Which of 12 crystals that contain titanium had a minimum direct gap of 1.3 eV, within 0.1 eV? To find out, we calculated the minimum direct gap of one candidate at a time, using PBE+rVV10L in VASP. Before starting, we collected the known mean atomic mass of each candidate in a table.

| candidate | mean atomic mass (u) |
|---|---|
| TiO2 (fluorite) | 26.62 |
| Sr2HfTiO6 (P4mm) | 49.76 |
| Ti2N2O (Cmc2_1) | 27.95 |
| TiSiO4 (F-43m) | 23.32 |
| SrTiO3 (Amm2) | 36.70 |
| ZrTiPb2O6 (P4/mmm) | 64.95 |
| TiSn2S6 (P-3m1) | 53.07 |
| HfTiPb2O6 (P4/mmm) | 73.68 |
| Sr2TiSnO6 (P4/mmm) | 43.78 |
| Sr2TiPbO6 (P4mm) | 52.63 |
| Sr2ZrTiO6 (P4mm) | 41.03 |
| SrTiO3 (P4mm) | 36.70 |

Among crystals that contain titanium, a higher mean atomic mass had mostly gone together with a smaller minimum direct gap in earlier results. This pattern helped us decide which candidate to try.

We began with SrTiO3 (Amm2) and obtained a minimum direct gap of 2.3 eV. We were above the target. Following the rule of thumb, we tried TiSn2S6, whose mean atomic mass of 53.07 u is higher. The result was 0.6 eV. The last two results defined a straight line, which met the target at a mean atomic mass of about 46.33 u. We chose Sr2TiSnO6 (43.78 u) as the closest match and obtained 2.3 eV. Using a linear estimate from the last two results, we expected the target at a mean atomic mass of about 49.24 u. Among the remaining candidates, Sr2HfTiO6 was nearest, at 49.76 u. It gave 2.1 eV. This was too high, so next we chose a crystal with a higher mean atomic mass: Sr2TiPbO6, whose mean atomic mass is 52.63 u. It gave 1.3 eV. Since this matched the target of 1.3 eV closely enough, we had found the crystal we wanted.